# Selecting one of the crystals that contain sulfur by its band gap

A crystal with a band gap of 1.9 eV, within 0.1 eV, is sought among 11 crystals that contain sulfur. One candidate at a time is calculated with HSEsol in VASP. All crystal structures had previously been relaxed using r2SCAN. The candidates and their known mean atomic masses are listed below.

| candidate | structure | mean atomic mass (u) |
|---|---|---|
| Cd2SnPb2S5 | R3m | 91.8 |
| TiPt2SnS8 | C2/m | 67.8 |
| TiSn3S8 | R-3m | 55.0 |
| Zn2CdSeS2 | P3m1 | 64.4 |
| Cd3Pb3Se4S2 | P4mm | 111.6 |
| Sn4TeSe2S | Pmmm | 99.1 |
| ZnBiS | Pnma | 102.1 |
| Zn5TeSeS3 | Imm2 | 63.0 |
| ZnS | wurtzite | 48.7 |
| PbS | rock salt | 119.6 |
| Ag3AsS4 | I-42m | 65.8 |

Earlier results are available for crystals that contain sulfur. They show that the band gap mostly falls as the mean atomic mass rises, so a higher mean atomic mass points to a smaller band gap. This guides the selection.

The search starts with TiPt2SnS8, which gives 1.1 eV.

The value lies below the target. The next choice is ZnS, with a lower mean atomic mass of 48.7 u. It gives 3.3 eV.

Drawing a straight line through the last two results gives a mean atomic mass near 60.9 u. Zn5TeSeS3, with a mean atomic mass of 63.0 u, is the nearest candidate left and yields 2.0 eV.

This crystal meets the target within the tolerance. The search is complete.